# Determination of the biaxial strain in the (110) plane that gives ScAlN2 (P4/mmm) the required maximum zone-centre phonon frequency without LO shift

The question addressed here is which biaxial strain in the (110) plane gives ScAlN2 (P4/mmm) a maximum zone-centre phonon frequency without LO shift of 624 cm⁻¹, with a tolerance of 3 cm⁻¹. The answer is obtained from r2SCAN calculations in VASP. The set of admissible settings is restricted to -1.6, -0.8, 0, +0.8 and +1.6 %.

An initial calculation at 0 % yields 654 cm⁻¹.

Being above the target, this result calls for a second run to show the direction of change. At +0.8 %, the value is 637 cm⁻¹.

A straight line through the last two runs reaches the target at about +1.41 %. The nearest available setting is +1.6 %, which gives 622 cm⁻¹.

This value agrees with the target of 624 cm⁻¹ within the tolerance, so no further run is required.